This search looks for the strain along [010] under uniaxial stress that gives Sn2SeS3 (Pmc2_1) a minimum direct gap of 1.04 eV, within 0.01 eV. All runs use r2SCAN+rVV10 in VASP. The structures used here come from an earlier relaxation with PBE+D3(BJ). Only a fixed set of settings is available for runs, namely -2, -1, 0, +1 and +2 %.

Starting at 0 %, we get 1.10 eV. The value is too high, but one run does not show the direction. We try -1 % next and get 1.08 eV. Drawing a straight line through the last two results puts the target near -3.0 %. We run the closest setting, -2 %, and get 1.04 eV. With that, the result is inside the tolerance and no further runs are needed.